## Screening films with (001) faces for a target ionisation energy

Goal: among 12 films with (001) faces, find one with an ionisation energy of 3.937 eV within 0.200 eV. The ionisation energy is computed with r2SCAN in the unnamed code for one candidate after another.

From earlier calculations I already have the mean nearest-neighbour distance of every candidate. They are listed here.

```
candidate         crystal structure                     film  mean nearest-neighbour distance (Å)
Rh2WO6(001)                P4_2/mnm                    4.5 Å                                1.900
RuS2(001)                      Pa-3                    5.6 Å                                2.205
Sr10N5Cl2F3(001)                  –  13 Å, Cl at the surface                                2.572
ZrO2(001)                      Pnma                    4.8 Å                                2.001
LiAgF4(001)                  P2_1/c                   12.1 Å                                1.887
BaO(001)                  rock salt                    8.2 Å                                2.685
HfGeO4(001)                  I4_1/a                   10.6 Å                                1.827
ThGeO4(001)                  I4_1/a                    5.7 Å                                1.859
GaInO3(001)                    C2/m                    5.9 Å                                1.881
SrMoO4(001)                  I4_1/a                   12.2 Å                                1.902
CdO(001)                  rock salt                    9.4 Å                                2.344
KNa2SbS4(001)                 I-42m                    3.9 Å                                2.589
```

Earlier results for films with (001) faces show that those with a larger mean nearest-neighbour distance mostly have a lower ionisation energy. This relation guides the choice among the candidates.

First run: ZrO2(001), giving 6.159 eV. Above the target, so next comes CdO(001), whose mean nearest-neighbour distance is larger at 2.344 Å. It gives 4.985 eV. A linear estimate from the last two results points to a mean nearest-neighbour distance near 2.650 Å. The closest remaining crystal is BaO(001), at 2.685 Å, which gives 3.194 eV. Linear estimate from the last two results: a mean nearest-neighbour distance of about 2.544 Å. Nearest remaining candidate: Sr10N5Cl2F3(001), with 2.572 Å. Result: 3.279 eV. I am closing this search without a match after four runs. To reach 3.937 eV, the results and the search rule put the required mean nearest-neighbour distance between 2.344 Å and 2.572 Å, and I have no untried candidate in that interval. The nearest result came from Sr10N5Cl2F3(001), with 3.279 eV.